The task: among 15 crystals that contain gallium, find one with a mean nearest-neighbour distance of 2.513 Å, within 0.020 Å. Each candidate is calculated in turn with vdW-DF-C09 in SIESTA 5.4.2.

Each candidate comes with a known mean atomic mass:

```
candidate      structure  mean atomic mass (u)
GaIn4Sb5             I-4                 113.8
Ga2Ge2Se5          P-3m1                  75.5
Ga3InAs4           P-43m                  78.0
GaIn4Sb2As3          R3m                  99.7
GaIn4As3N2           R3m                  78.2
GaInSbAs              Cm                  95.3
Ga2SbP              P3m1                  73.0
GaIn4As5             I-4                  90.4
Ga6SbAsP4           C222                  61.6
GaHO2               R-3m                  25.7
Ga2InSb3              R3                 103.3
GaAs         zinc blende                  72.3
Ga2In2TeSe3         Fmm2                  91.7
Y2GaInO6           P-3m1                  45.8
Ga4Te2SeS           P3m1                  80.6
```

We can use a trend here. Earlier results for crystals that contain gallium show that the mean nearest-neighbour distance is mostly larger where the mean atomic mass is higher. This points to the next candidate.

We start with Ga2InSb3. The result is 2.696 Å. The value is above the target. Next is Ga4Te2SeS, with a lower mean atomic mass of 80.6 u. It gives 2.511 Å. Close enough. This is the crystal with a result near 2.513 Å, and no more candidates are needed.